Aim: find the strain along [100] under uniaxial stress at which the volume per atom of CuCl (I4_1/amd) reaches 20.33 Å³, within 0.01 Å³. Calculations with PBEsol in GPAW answer this. The available settings are 0, +0.8, +1.6 and +2.4 %. No other setting can be run.

At 0 %, the first run gives 20.21 Å³.

Result so far: too low. From physics, stretching a crystal usually gives it more volume. The search therefore continues with +0.8 %, which gives 20.27 Å³.

The last two runs define a straight line. It meets the target near +1.60 %. The closest setting is +1.6 %, which gives 20.33 Å³.

The target 20.33 Å³ is met within the tolerance. The search ends here.